We want to find, among 11 sheets that contain tungsten, one with an electron affinity of 4.904 eV give or take 0.030 eV. Each candidate is calculated in turn using GPAW 26.7.0 with PBEsol.

Each candidate's mean nearest-neighbour distance is known from previous calculations and is listed below.

```
candidate	mean nearest-neighbour distance (Å)
WMoTeSe3	2.5489
W3MoSe8	2.5208
WMo2Se2S4	2.4172
W2SeS3	2.4176
WTeS	2.5120
W3Te4S2	2.5362
NbReW2S8	2.3937
W2Te3S	2.5524
W2MoTe6	2.7026
W3Se4S2	2.4528
WO2	2.0347
```

The search draws on a trend seen in earlier results for sheets that contain tungsten: a larger mean nearest-neighbour distance mostly comes with a smaller electron affinity.

1. The first candidate is NbReW2S8, and its electron affinity comes out at 4.422 eV.
2. That is too low, so we move to a crystal with a smaller mean nearest-neighbour distance: WO2, at 2.0347 Å. It gives 4.904 eV.

This is the crystal we were looking for, and the search ends here.